Calculations with PBE, performed in Quantum ESPRESSO, are used to locate the biaxial strain in the (001) plane at which HfO2 (Pca2_1) has a minimum direct gap of 4.607 eV, within 0.010 eV. Calculations are available only at the following settings: -1.5, -0.75, 0, +0.75 and +1.5 %.

The search begins at +0.75 %, where the result is 4.655 eV. Because the value is above the target and its trend is not yet known, the next run is placed at 0 %. It gives 4.644 eV. The last step went the right way but not far enough, so the next run is at −0.75 %, further on. It gives 4.626 eV. The two latest results, joined by a straight line, suggest about −1.54 %. At −1.5 %, the closest available value, the calculation gives 4.578 eV. The target of 4.607 eV lies between the results for −1.5 % and −0.75 %, two settings that sit next to each other, and both fall outside the tolerance. The better of them is −0.75 %, with 4.626 eV. Were a setting between them available, linear interpolation indicates it would lie near −1.05 %.